Target: longitudinal speed of sound of 3.42 km/s (tolerance 0.07 km/s). Candidates: 10 crystals that contain bismuth. Method: PET-MAD-S 1.6, UPET, one candidate per run. The table lists the volume per atom of every candidate, taken from earlier calculations.

| candidate | structure | volume per atom (Å³) |
|---|---|---|
| NaLiVBiO6 | R3 | 11.8 |
| AlGa2InBiSbAs2 | Pm | 27.9 |
| BaSrBi | I4/mmm | 41.4 |
| Bi2Sb2Te5Se | Pm | 34.2 |
| La4Bi3Sb | Pm-3m | 36.4 |
| BaCdBiF | P4/nmm | 27.0 |
| ThBi | CsCl type | 30.6 |
| TaNbBiAs | Cm | 20.0 |
| TaNb5Bi6 | Cm | 23.0 |
| Sr2Pb2Bi3Cl3 | Cm | 34.1 |

The choice of the next candidate follows a trend seen in earlier results for crystals that contain bismuth: a larger volume per atom mostly comes with a lower longitudinal speed of sound. TaNbBiAs is calculated first. Result: 4.55 km/s. Since the value is above the target, ThBi is chosen for its larger volume per atom (30.6 Å³). Result: 2.68 km/s. Fitting a straight line to the last two points gives a volume per atom of about 26.4 Å³. BaCdBiF, at 27.0 Å³, is the nearest match left. It yields 2.81 km/s. Below target. A candidate with a smaller volume per atom is taken: TaNb5Bi6, volume per atom = 23.0 Å³, giving 4.26 km/s. Status: no match. Expected volume per atom range, from the results so far and the search rule: 23.0 Å³ to 27.0 Å³. Untried candidates in that range: none. Closest result: BaCdBiF, with 2.81 km/s.